Screening crystals that contain lithium by formation energy

The task is to find which of 12 crystals that contain lithium has a formation energy of -1.225 eV/atom, within 0.050 eV/atom. The formation energy is calculated for one candidate at a time, with PBEsol in the unnamed code.

Earlier calculations give the mean nearest-neighbour distance of each candidate. The table lists them.

| candidate | mean nearest-neighbour distance (Å) |
|---|---|
| LiNi8 (I4/mmm) | 2.430 |
| LiDy4Cd2Fe (R-3m) | 2.980 |
| LiTaGaP3 (Ama2) | 2.434 |
| Li3SbO4 (I4/mmm) | 2.011 |
| LiAu8 (I4/mmm) | 2.816 |
| LiTaNCl (P-6m2) | 2.225 |
| Li7Sn2 (Cmmm) | 2.720 |
| Na3LiH4 (Pm-3m) | 2.319 |
| LiMnSO (P3m1) | 2.116 |
| Li5MoP2N (P4/mmm) | 2.153 |
| LiMg14Ti (Amm2) | 3.060 |
| Li5HfAs2N (P4/mmm) | 2.231 |

Among crystals that contain lithium, a larger mean nearest-neighbour distance mostly goes with a higher formation energy. Earlier results show this. The choice of candidate follows from it. The search starts with LiMg14Ti. The result is 0.055 eV/atom. Too high. The next pick is Li5HfAs2N, whose mean nearest-neighbour distance is smaller, at 2.231 Å. The result is -0.782 eV/atom. The result is too high. Next comes Li3SbO4, with a smaller mean nearest-neighbour distance of 2.011 Å. Its value is -1.850 eV/atom. A straight line through the last two results puts the target at a mean nearest-neighbour distance of about 2.140 Å. Of the remaining candidates, Li5MoP2N comes nearest, at 2.153 Å. It gives -0.498 eV/atom. A linear estimate from the last two results points to a mean nearest-neighbour distance near 2.077 Å. The closest candidate left is LiMnSO, with 2.116 Å. Its result is -1.243 eV/atom. It matches the target of -1.225 eV/atom. The search stops after five runs.